**Mo (bcc): finding the share of Mo replaced by Ta that gives the wanted entropy at 298 K**

We want the share of Mo replaced by Ta that brings the entropy at 298 K of Mo (bcc) to 31.7 J/(K·mol of atoms), give or take 0.6 J/(K·mol of atoms). Calculations with PBEsol, run in VASP, are used to find it. The set-up allows 0, 25, 50, 75 and 100 % only, so any answer has to come from one of these.

A first calculation at 75 % comes out at 36.6 J/(K·mol of atoms). As the value is too high and a single run gives no direction, the next run is at 25 %. It comes out at 29.4 J/(K·mol of atoms). On a straight line through the last two results, the target would lie at about 41 %. The nearest setting to hand is 50 %. It gives 32.0 J/(K·mol of atoms). This meets the target of 31.7 J/(K·mol of atoms) to within the tolerance, and the search ends.

All runs so far, in the order they were made:

| share replaced (%) | entropy at 298 K (J/(K·mol of atoms)) |
|---|---|
| 75 | 36.6 |
| 25 | 29.4 |
| 50 | 32.0 |